At which share of Se replaced by Te does the lattice parameter c of ReWSe2S2 (Pm) come to 12.5865 Å? We accept results within 0.0300 Å. The calculations use PBE+D3(BJ) in VASP 6.6.1. The runs are limited to 0, 25, 50, 75 and 100 %.

At 50 %, the first run gives 12.8308 Å. The value is too high. With only one run, we do not know which direction helps. We try 0 % next and get 12.4724 Å. From the last two runs, a straight line puts the target near 16 %. We use 25 %, which is nearest. This gives 12.5913 Å. This is within the tolerance, and the search is finished.